**AlBAsN (P-6m2): control of the mean nearest-neighbour distance by variation of the pressure**

Runs at different values of the pressure were performed with PBE+D3(BJ) in VASP in order to bring the mean nearest-neighbour distance of AlBAsN (P-6m2) to 1.8705 Å, within 0.0006 Å. The set of settings for which runs are possible is limited to 0, 1.5, 3 and 4.5 GPa.

The initial run is performed at 0 GPa and gives 1.8784 Å.
The last value was found to be too high. This points to the side of 3 GPa, because pressure usually brings the atoms closer together, and a value of 1.8701 Å was obtained with that setting.
This result meets the target within the tolerance. The search was accordingly concluded, two runs having been made in all.
Interpolating between the results, a value of exactly 1.8705 Å corresponds to a setting of approximately 2.86 GPa.